For ZrCo2Si2 (I4/mmm), the strain along [001] under uniaxial stress giving a volume per atom of 13.065 Å³ within 0.010 Å³ is searched for, using PET-OMAD-S as implemented in UPET 0.3.1. The settings considered here are restricted to -1.5, 0, +1.5 and +3 %.

Starting at 0 %, the calculation gives 13.144 Å³. It is known that stretching a crystal usually gives it more volume. With the current value too high, the calculation was therefore repeated at -1.5 %, which yielded 13.061 Å³. The target is thus reached within the tolerance, and the search was completed after two runs.